## Adjustment of thickness of a hydrogen-capped film with (10-10) faces to reach a specified band gap for SiC (wurtzite)

This search addresses the thickness of a hydrogen-capped film with (10-10) faces at which SiC (wurtzite) attains a band gap of 2.685 eV (tolerance 0.020 eV), using CP2K 2026.2 at the LDA level. The accessible settings were limited to 8, 10.7, 13.4 and 16.1 Å, and no intermediate values were considered.

The search is started at 8 Å, where 2.915 eV is obtained. The value from the first run at an extreme setting was found to be too high, which left settings on one side only. 13.4 Å was taken next and gave 2.536 eV. The results at 8 Å and 13.4 Å lie on either side of the target, so 10.7 Å is chosen next. It yields 2.672 eV. The target of 2.685 eV is thus met within the tolerance, and no further runs were required.

All runs described above are listed in the table below in the order in which they were performed.

```
thickness (Å),band gap (eV)
8,2.915
13.4,2.536
10.7,2.672
```